### Control of mean nearest-neighbour distance in RuS2 (Pa-3) by biaxial strain in the (001) plane

We seek the biaxial strain in the (001) plane for which the calculated mean nearest-neighbour distance of RuS2 (Pa-3) equals 2.243 Å within 0.002 Å. All runs use PBEsol in Quantum ESPRESSO. Calculations are available only at the following settings: -1.5, -0.75, 0, +0.75 and +1.5 %.

At -1.5 %, the starting point, the result is 2.221 Å. So far the value is too low. It is known that stretching a crystal usually moves its atoms apart. The search therefore moves to -0.75 %, with the result 2.232 Å. A linear estimate gives about 0.00 %. The next run uses the nearest available setting, 0 %, and yields 2.243 Å. The target is reached within the tolerance after three runs, and the search ends here.